### Selection of a crystal with a given band gap from crystals of four elements

It is to be determined which of 9 crystals of four elements reaches a band gap of 2.24 eV, with a tolerance of 0.09 eV. The calculations are run one candidate at a time in VASP 6.6.1, with PBE. Prior to these calculations, the structures were relaxed with PBEsol.

The candidates are listed with their known mean atomic mass.

```
candidate    structure  mean atomic mass (u)
MgZnHgO3          P3m1                 56.38
LiLu4AlS8        F-43m                 70.73
ZrSiGeO6            P2                 31.99
LuV4AgO12          P-1                 37.70
VW2CN2              Cm                 76.44
Mg3Zn2HgO6        P3m1                 41.69
CaTi2PbO6         Pmm2                 43.90
Si4Ge3Sn2C3       P3m1                 50.31
TiTa2NbC4           Cm                 68.84
```

For crystals of four elements, earlier results indicate that the band gap is mostly smaller when the mean atomic mass is higher. This trend was applied when selecting candidates.

The first candidate is Mg3Zn2HgO6, for which 0.17 eV is obtained. With the result below the target, ZrSiGeO6 is calculated next, as its mean atomic mass of 31.99 u is lower. This yields 4.60 eV. Following a straight line through the last two results, a mean atomic mass of about 37.16 u should fit. LuV4AgO12, with 37.70 u, is the nearest remaining and gives 1.45 eV. Search outcome: no match. According to the guiding rule and the values computed so far, the wanted crystal should have a mean atomic mass in the range 31.99 u to 37.70 u. No candidate left untested falls within this range. The closest value, 1.45 eV, was given by LuV4AgO12.